## Setting the density of BaNiO2 (Cmcm) by means of share of Ba replaced by Sr

The density of BaNiO2 (Cmcm) depends on the share of Ba replaced by Sr. The aim is a value of 5.68 g/cm³, within 0.04 g/cm³. The runs use HSE06 in VASP 6.6.1. Calculations are available only at 0, 25, 50, 75 and 100 %.

A first calculation at 25 % yields 5.84 g/cm³. The result is too high. A single run cannot show the direction. The next run is at 75 %, and it gives 5.47 g/cm³. The last two runs define a straight line. It meets the target at about 47 %. The next run is at 50 %, the nearest available setting, and gives 5.65 g/cm³. The target of 5.68 g/cm³ is reached within the tolerance. The search ends after three runs.